**Search among films with (11-20) faces for a crystal with the wanted electron affinity**

We are looking for a crystal with an electron affinity of 4.34 eV, give or take 0.08 eV, among 12 films with (11-20) faces. Each candidate is calculated in turn with r2SCAN+D3(BJ), using VASP 6.6.1. Before these calculations, all structures were relaxed with r2SCAN.

From earlier work, the band gap of each candidate is as follows.

| candidate | crystal structure | film | band gap (eV) |
|---|---|---|---|
| CsSbF6(11-20) | R-3 | 3.8 Å | 6.50 |
| Zn2TeSe(11-20) | P3m1 | 4.2 Å | 3.20 |
| MgGeN2(11-20) | R3m | 4.8 Å | 0.99 |
| AlInSbP(11-20) | R3m | 6.4 Å | 0.67 |
| Al2SbP(11-20) | P3m1 | 18.4 Å | 1.00 |
| In2SbAs(11-20) | R3m | 8.9 Å | 1.00 |
| Al4SbAs2P(11-20) | P3m1 | 10.2 Å | 1.40 |
| AlGa2As3(11-20) | P3m1 | 10.0 Å | 1.09 |
| Ga3In2As4P(11-20) | R3m | 8.2 Å | 1.41 |
| BaSrO2(11-20) | P-6m2 | 9.1 Å | 1.31 |
| Ca2PI(11-20) | R-3m | 17.2 Å | 1.71 |
| ZnCdHgTe3(11-20) | P3m1 | 9.0 Å | 1.53 |

The choice is steered by earlier results for films with (11-20) faces, in which band gap and electron affinity mostly move in opposite directions, a larger band gap going with a smaller electron affinity.

The calculation for ZnCdHgTe3(11-20), the first candidate, gives 3.87 eV. Below target, hence a candidate with a smaller band gap: AlInSbP(11-20), with 0.67 eV, giving 4.64 eV. Too high. Moving to a larger band gap, we try AlGa2As3(11-20) (1.09 eV), which gives 4.23 eV. A straight line through the last two results puts the target at a band gap of about 0.98 eV. Of those left, MgGeN2(11-20) (0.99 eV) is nearest, and it gives 4.32 eV. This crystal is the one sought, and the search ends.